Runs with PET-MAD-S 1.6 in UPET are used to find the biaxial strain in the (110) plane at which SiC (zinc blende) has a mean nearest-neighbour distance of 1.8869 Å, to within 0.0004 Å. Calculations are available only at the following settings: 0, +0.5, +1 and +1.5 %.

The search begins at +1 %, which gives 1.8929 Å. As the result to date is too high, and because stretching a crystal usually moves its atoms apart, the search moves to +0.5 %. This gives 1.8901 Å. The last two runs, joined by a straight line, point to about -0.07 %. The nearest setting that can be used is 0 %, giving 1.8868 Å. That is close enough to 1.8869 Å, and no further runs are made. In total three runs were needed.